Which of the crystals that contain selenium has the wanted maximum atomic spin moment

We search 10 crystals that contain selenium for a maximum atomic spin moment of 1.13 μB, within 0.04 μB, calculating one candidate at a time with PBE+D3(BJ) in GPAW. The candidates and their mean nearest-neighbour distances, as found in earlier calculations, are these:

| candidate | structure | mean nearest-neighbour distance (Å) |
|---|---|---|
| VSn2Se4S2 | C2/m | 2.5471 |
| VSnSe4 | P-3m1 | 2.6121 |
| Re2W2TeSe7 | P3m1 | 2.5416 |
| ZrVSe2S2 | P3m1 | 2.5014 |
| VReSeS3 | P3m1 | 2.3854 |
| Nb3VTe4Se4 | P3m1 | 2.6594 |
| VPtSe4 | C2/m | 2.5090 |
| VSn2Te3SeS2 | P3m1 | 2.6766 |
| VSbSe4 | P2/m | 2.5396 |
| ReMo3SeS7 | P3m1 | 2.4088 |

Previous work on crystals that contain selenium shows that their mean nearest-neighbour distances and maximum atomic spin moments mostly increase together, which guides the selection.

The calculation for VPtSe4, the first candidate, gives 1.26 μB.

Since the value exceeds the target, ZrVSe2S2 follows, with a smaller mean nearest-neighbour distance of 2.5014 Å. It yields 1.13 μB.

This result lies within the tolerance, which identifies the crystal being searched for.